Finding the strain along [110] under uniaxial stress that gives KTaO3 (cubic perovskite) a set volume per atom

We want the strain along [110] under uniaxial stress at which the volume per atom of KTaO3 (cubic perovskite) reaches 12.79 Å³, within 0.01 Å³. MACE-MPA-0+D3(BJ) calculations in MACE answer this. We restrict the search to the settings we can compute, which are -1.5, 0, +1.5 and +3 %.

The search starts at 0 %, with a result of 12.88 Å³. Here stretching a crystal usually gives it more volume. Our result is too high, so -1.5 % is the sensible next step. It yields 12.79 Å³. This meets the target of 12.79 Å³. The search ends.